### Which thickness of a film with (11-20) faces gives Al2SbP (P3m1) the wanted surface energy

The question for Al2SbP (P3m1) is which thickness of a film with (11-20) faces gives a surface energy of 0.556 J/m² within 0.001 J/m². Runs with PBEsol in GPAW 26.7.0 settle it. The setting can take the values 6.1, 8.2, 10.2 and 12.3 Å, and runs at intermediate settings are not possible.

The first run, at 12.3 Å, gives 0.528 J/m².

Run one was made at the edge of the available settings. Its value was too low, which leaves settings on one side only. Setting 10.2 Å comes next and gives 0.553 J/m².

Since the last step fell short, we go on to 6.1 Å, which returns 0.643 J/m².

With the target bracketed by 6.1 Å and 10.2 Å, we choose 8.2 Å in between and obtain 0.556 J/m².

That meets the target of 0.556 J/m² within the tolerance. The search ends after four runs.

The runs from this report are summarised below in the order they were made.

| thickness (Å) | surface energy (J/m²) |
|---|---|
| 12.3 | 0.528 |
| 10.2 | 0.553 |
| 6.1 | 0.643 |
| 8.2 | 0.556 |